At which biaxial strain in the (001) plane does the in-plane stress of CdZnS2 (P-4m2) come to -0.86 GPa, within 0.20 GPa? This is answered by SCAN calculations carried out in GPAW 26.7.0. Only -2.4, -1.2, +1.2 and +2.4 % are supported as settings for new runs.

The calculation at -2.4 % yields -1.78 GPa. It is known that more stretching needs more tensile stress. With the current value too low, -1.2 % was therefore chosen next, and -0.87 GPa was obtained. Since the target is reached within the tolerance, the search is complete.